# Density of BiI (C2/m) as a function of strain along [100] under uniaxial stress

This search varies the strain along [100] under uniaxial stress for BiI (C2/m). The target is a density of 7.04 g/cm³, give or take 0.01 g/cm³. The calculations use PBE+D3(BJ) in VASP 6.6.1. The settings available for runs are 0, +1, +2 and +3 %, and no others.

First run: at +1 %, the value is 7.01 g/cm³.

So far the result is too low. Since stretching a crystal usually lowers its density, the next run uses 0 %. The result is 7.04 g/cm³. The result lies within the tolerance. No further runs are needed.